### Searching crystals of space group Pmm2 for a given maximum zone-centre phonon frequency without LO shift

Which of these 13 crystals of space group Pmm2 reaches a maximum zone-centre phonon frequency without LO shift of 400.1 cm⁻¹, within 20.0 cm⁻¹? We find out by running r2SCAN in the unnamed plane-wave code on one candidate after another.

From earlier calculations we already know the mean nearest-neighbour distance of each candidate:

| candidate | mean nearest-neighbour distance (Å) |
|---|---|
| GaIn5SbP5 | 2.5477 |
| VW2MoC4 | 2.1708 |
| AlCuRh2 | 2.5738 |
| PtIrWMo | 2.7333 |
| Si7Sn | 2.3828 |
| BeCdSeS | 2.2908 |
| Ba2HfTiO6 | 2.1396 |
| TaW2MoC4 | 2.1882 |
| Zn3CdTe4 | 2.6717 |
| TiSnPb2O6 | 2.0488 |
| Ga4SbAs2P | 2.4346 |
| GaIn3As4 | 2.5519 |
| SiGe7 | 2.4291 |

We can use a trend from earlier results. For crystals of space group Pmm2, the maximum zone-centre phonon frequency without LO shift is mostly lower where the mean nearest-neighbour distance is larger. Starting with TaW2MoC4, we get 738.8 cm⁻¹. That is too high, so next we take a crystal with a larger mean nearest-neighbour distance: GaIn5SbP5, whose mean nearest-neighbour distance is 2.5477 Å. It gives 334.6 cm⁻¹. A linear estimate from the last two results points to a mean nearest-neighbour distance of roughly 2.4894 Å. The closest remaining candidate is Ga4SbAs2P, at 2.4346 Å, which gives 354.1 cm⁻¹. That is too low, so next we take a crystal with a smaller mean nearest-neighbour distance: Si7Sn, whose mean nearest-neighbour distance is 2.3828 Å. It gives 503.3 cm⁻¹. By a linear estimate, the target should sit at a mean nearest-neighbour distance near 2.4186 Å. So we try SiGe7, whose mean nearest-neighbour distance of 2.4291 Å is closest, and obtain 395.1 cm⁻¹. That matches 400.1 cm⁻¹ within the tolerance, so this crystal is our answer.